Among 10 crystals of the NiAs type, one with a shear modulus of 34.5 GPa (tolerance 3.0 GPa) is sought. Each candidate is calculated separately, PET-OMAD-S in UPET. Each candidate's mean nearest-neighbour distance is already known from earlier calculations, as listed below.

```
candidate  mean nearest-neighbour distance (Å)
CdO                                     2.3660
NiSb                                    2.5668
ZrSi                                    2.7266
NbAs                                    2.6137
GaN                                     2.1288
SnTe                                    3.1650
PtPb                                    2.7883
ScN                                     2.2603
CdSe                                    2.8296
InN                                     2.3515
```

The choice of candidates follows a trend seen earlier for crystals of the NiAs type. Those with a larger mean nearest-neighbour distance mostly have a lower shear modulus.

1. Starting with NbAs: 88.5 GPa.
2. To bring the value down, SnTe is chosen for its larger mean nearest-neighbour distance (3.1650 Å). Result: 12.0 GPa.
3. Too low, so a crystal with a smaller mean nearest-neighbour distance is next: CdSe (mean nearest-neighbour distance 2.8296 Å). It gives 12.3 GPa.
4. Below target. Next is ZrSi, with a smaller mean nearest-neighbour distance of 2.7266 Å: 41.7 GPa.
5. From the last two results on a straight line, the target lies at about 2.7518 Å in mean nearest-neighbour distance. The run on PtPb (2.7883 Å) gives 21.9 GPa.

The search ended without a match. Based on the results so far and the search rule, the wanted crystal should have a mean nearest-neighbour distance between 2.7266 Å and 2.7883 Å, but none of the untried candidates falls in that range. The closest result was that of ZrSi, at 41.7 GPa.